## Density of VPtTe4 (P2/m) as a function of biaxial strain in the (001) plane

The aim is to find the biaxial strain in the (001) plane at which the density of VPtTe4 (P2/m) reaches 8.27 g/cm³, within 0.02 g/cm³. Calculations with PBEsol in VASP are used to answer this. Because the runs were restricted to -2.4, -1.2, 0, +1.2 and +2.4 %, intermediate settings are not considered here.

At 0 %, the initial calculation yields 8.41 g/cm³. It is known that stretching a crystal usually lowers its density. With the current value too high, the search therefore continues at +2.4 %, where the result is 8.23 g/cm³.

Between 0 % and +2.4 % the value passes the target, so the calculation continues at +1.2 %, giving 8.32 g/cm³. The target 8.27 g/cm³ falls between the results for +1.2 % and +2.4 %, which are adjacent settings. Both miss the tolerance. Closest: +2.4 %, at 8.23 g/cm³. A straight line between the two results crosses the target near +1.9 %.